The task is to find the thickness of a film with (11-20) faces at which ScAlGaN3 (P3m1) has a minimum direct gap of 0.45 eV, within 0.03 eV, using PBE in VASP 6.6.1. The choice is limited to 4.6, 6.1, 7.6 and 9.2 Å, since runs are possible only there.

The first result, at 7.6 Å, is 0.86 eV. This is too high, and one run does not show which way to go, so a second run follows at 9.2 Å. It gives 1.11 eV. Wrong direction: the next run, at 4.6 Å on the other side, gives 0.44 eV. The target is reached at 4.6 Å, where the value is 0.44 eV.